Finding the strain along [001] under uniaxial stress that gives Ta3W3N4 (P4mm) a chosen volume per atom

The volume per atom of Ta3W3N4 (P4mm) should come to 11.875 Å³, within 0.008 Å³. The question is which strain along [001] under uniaxial stress achieves this. Runs with optB88-vdW in VASP are used to find out. Only 0, +0.75, +1.5 and +2.25 % can be used. Other settings are not available for runs.

The opening run uses 0 %. It yields 11.824 Å³.
The value so far is too low. It is known that stretching a crystal usually gives it more volume. The next setting is therefore +1.5 %. It gives 11.925 Å³.
A linear estimate from the last two runs points to about +0.76 %. The closest setting that can be used is +0.75 %. The result there is 11.874 Å³.
The target is met. The search ends here, after three runs.

All runs are collected below. The order is the order of calculation.

```
strain (%)  volume per atom (Å³)
0                         11.824
1.5                       11.925
0.75                      11.874
```